The question is at which biaxial strain in the (0001) plane the mean nearest-neighbour distance of GeSb4Te7 (P-3m1) reaches 3.0446 Å, within 0.0030 Å. Calculations with rVV10 in the unnamed plane-wave code answer it. Only the settings -2.4, -1.2, 0, +1.2 and +2.4 % are available for runs.

A first run at 0 % gives 3.0728 Å. Status: the value is too high. Known relation: stretching a crystal usually moves its atoms apart. Next setting: −2.4 %. Result: 3.0453 Å. With 3.0453 Å, the run at −2.4 % matches the target of 3.0446 Å. No further runs are needed.